We ask at which biaxial strain in the (0001) plane the density of LuYRu6C4 (P6/mmm) reaches 10.11 g/cm³, within 0.02 g/cm³. We answer this with r2SCAN calculations in VASP. Calculations are available only at 0, +0.75, +1.5 and +2.25 %.

The initial setting is 0 %. It yields 10.21 g/cm³. The result to date is too high. The next step follows from the fact that stretching a crystal usually lowers its density. Setting +1.5 % gives 10.00 g/cm³. A linear estimate places the target near +0.71 %. The closest available setting is +0.75 %. The run gives 10.10 g/cm³. The target, 10.11 g/cm³, is thus met within the tolerance. In total the search took three runs.

The following table records each run in the sequence in which it was carried out.

| strain (%) | density (g/cm³) |
|---|---|
| 0 | 10.21 |
| 1.5 | 10.00 |
| 0.75 | 10.10 |